The search is for a crystal among 13 crystals of space group R-3 that contain fluorine whose refractive index is 1.391 within 0.007. Calculations with PBEsol in VASP 6.6.1 are done for one candidate at a time.

From earlier calculations, minimum direct gap is available for every candidate and is given in the table below.

```
candidate	minimum direct gap (eV)
LiBiF6	2.88
NaBiF6	3.08
RbPF6	7.24
NaPF6	7.45
LiBrF6	3.76
LiPF6	7.83
LiSbF6	5.01
ScInF6	5.93
CsNbF6	5.68
KAsF6	5.10
RbAsF6	5.21
CsAsF6	5.36
CsBrF6	4.03
```

Earlier results for crystals of space group R-3 that contain fluorine indicate that those with a larger minimum direct gap mostly have a lower refractive index, and the choice was guided by this. The search begins with LiSbF6. Its refractive index comes out as 1.441. This is too high, so a crystal with a larger minimum direct gap is taken next: ScInF6, with a minimum direct gap of 5.93 eV. It gives 1.501. With ScInF6, the value moved away from the target, which the rule of thumb did not predict. Minimum direct gap therefore does not account for everything, and more candidates are tried. To bring the result down, LiPF6 was tried, having a larger minimum direct gap of 7.83 eV. It gives 1.387. The result lies within tolerance, so this is the crystal being searched for.